## Computational screening of crystals of space group P4_12_12 by band gap

We seek, among 12 crystals of space group P4_12_12, a crystal whose band gap equals 5.037 eV to within 0.200 eV. Each candidate is computed in turn with HSE06@PBE in GPAW 26.7.0. Before the present calculations, each structure was relaxed with PBEsol. For every candidate, mean atomic mass is known in advance:

```
candidate  mean atomic mass (u)
GeF2                         37
LiGaO2                       27
PbF2                         82
LiAlO2                       16
TeO2                         53
LiInO2                       38
ZnP2                         42
NaAlO2                       20
CO2                          15
SnF2                         52
SiO2                         20
SiSe2                        62
```

Earlier results for crystals of space group P4_12_12 indicate that those with a higher mean atomic mass mostly have a smaller band gap, which is used to guide the search. Starting with SnF2 yields 4.056 eV. Next is ZnP2, whose mean atomic mass of 42 u is lower. Its result is 2.117 eV. For ZnP2, the value departs from the target despite the guidance from mean atomic mass. Other factors evidently matter, and the search goes on. A lower mean atomic mass is needed, and CO2 (15 u) is calculated next, returning 9.066 eV. A straight line through the last two results puts the target at a mean atomic mass of about 31 u. Closest among those left is LiGaO2 (27 u), which gives 5.037 eV. This crystal is the one sought, and the search ends after four runs.